Tuning the minimum direct gap of Mo4Se7S (P3m1) by biaxial strain in the (0001) plane

At which biaxial strain in the (0001) plane does the minimum direct gap of Mo4Se7S (P3m1) reach 1.60 eV, within 0.03 eV? HSE06@PBE calculations in GPAW 26.7.0 answer this. Structures were relaxed beforehand with r2SCAN+D3(BJ). No setting other than -2, -1, 0, +1 and +2 % can be run.

The first run, at 0 %, gives 1.35 eV.

The result is below the target, and the direction to move is not yet known. A run at −1 % gives 1.48 eV.

A straight line through the last two results points to roughly −1.9 %. We take −2 %, the nearest setting available, and get 1.62 eV.

That meets the target 1.60 eV within the tolerance. Search complete after three runs.

For reference, the following table collects the runs described above in the order in which they were made.

\begin{tabular}{lr}
\hline
strain (\%) & minimum direct gap (eV) \\
\hline
0 & 1.35 \\
-1 & 1.48 \\
-2 & 1.62 \\
\hline
\end{tabular}